The aim is to find the share of N replaced by O at which the lattice parameter c of InAlN2 (Pmn2_1) reaches 5.2511 Å, within 0.0040 Å, using PET-MAD-S 1.6 calculations in UPET 0.3.1. At present, the calculations can be carried out at 0, 6.25, 12.5 and 25 % only.

The first run, at 25 %, gives 5.1921 Å. Too low at the extreme setting means the remaining settings are all on one side. The next run uses 12.5 % and returns 5.2536 Å. Here the result falls within the tolerance around the target 5.2511 Å, and the search ends. Between the runs, an interpolation puts exactly 5.2511 Å at about 13.01 %.